The goal is a minimum optical phonon frequency of 75.07 cm⁻¹, within 3.00 cm⁻¹, among 12 crystals of space group Imm2 that contain phosphorus. The candidates are calculated one by one with SevenNet-0 in SevenNet. Below, each candidate is shown with its mean atomic mass, known beforehand.

```
candidate,mean atomic mass (u)
AlGa2P2N,40
Al3SbAsP,51
AlGa3InP5,51
GaIn2As2P,80
Al3PN2,23
Sc2Al2GaP5,37
Ga3SbAsP,73
In5AsP4,77
AlGaIn3P5,60
In3Sb2P,103
AlGaInP3,51
Al3AsP2,36
```

Earlier results for crystals of space group Imm2 that contain phosphorus show that those with a higher mean atomic mass mostly have a lower minimum optical phonon frequency, and this guides which candidate to try next.

The first candidate is Al3AsP2, and its minimum optical phonon frequency comes out as 115.73 cm⁻¹. Because the result is too high, we choose AlGaIn3P5 next, whose mean atomic mass of 60 u is higher. Its value is 53.75 cm⁻¹. Below target. The next choice is Al3SbAsP, with a lower mean atomic mass of 51 u. Its result is 76.49 cm⁻¹. Since the result agrees with the target value, 75.07 cm⁻¹, within the tolerance, this is the crystal we wanted.